This section determines the biaxial strain in the (0001) plane that brings the phonon-limited electron mobility at 300 K of GaBPN (P3m1) to 879.68 cm²/(V s), to within 10.00 cm²/(V s), using PBEsol as implemented in Quantum ESPRESSO 7.5. Mobilities combine HSE06 bands (VASP) with GGA electron–phonon couplings (Quantum ESPRESSO). Calculations are available only at the settings 0, +1.2, +2.4 and +3.6 %.

A first calculation at 0 % gives a value of 1012.19 cm²/(V s). First run: extreme setting, value too high. Only the settings on one side remain, so +2.4 % comes next. Result: 878.85 cm²/(V s). Since this value is within the tolerance of the target value, no further runs are needed. Between the runs, an interpolated estimate gives about +2.39 % as the setting for exactly 879.68 cm²/(V s).